This search goes through 12 crystals that contain iridium to find a mean nearest-neighbour distance of 2.6123 Å, within 0.0200 Å. We calculate the mean nearest-neighbour distance with PBEsol in the unnamed plane-wave code for one crystal at a time. The table below lists the mean atomic mass of each candidate, which is already known:

| candidate | structure | mean atomic mass (u) |
|---|---|---|
| NbIr3 | P6_3/mmc | 167 |
| ScIrSb | P-62m | 120 |
| Sr4IrSbO8 | C2/m | 57 |
| LiIr2Si | Heusler | 105 |
| Cu2RhIr | P3m1 | 106 |
| PdIrGe2 | Pmc2_1 | 111 |
| NiPd2IrGe2 | P4/nmm | 102 |
| NiPd3Ir4Si5Ge3 | Pm | 94 |
| IrWO4 | I4_1md | 73 |
| Ir2Sb | antifluorite | 169 |
| CuAgIrRu | P4mm | 116 |
| Co2IrRuSi4 | Pm | 65 |

The choice follows a trend from earlier results for crystals that contain iridium: those with a higher mean atomic mass mostly have a larger mean nearest-neighbour distance.

The search starts with Co2IrRuSi4, whose mean nearest-neighbour distance comes out as 2.3244 Å. Too low, so we pick a crystal with a higher mean atomic mass, namely PdIrGe2 at 111 u. It yields 2.4659 Å. A linear estimate gives a mean atomic mass of about 159 u. NbIr3 comes nearest among the remaining candidates, with 167 u, and its result is 2.7233 Å. A lower mean atomic mass should bring the value down, so we try ScIrSb (120 u) and find 2.7209 Å. Since the value is too high, we choose CuAgIrRu, with a lower mean atomic mass of 116 u. The calculation gives 2.6212 Å. This value meets the target of 2.6123 Å, so the search has found its crystal.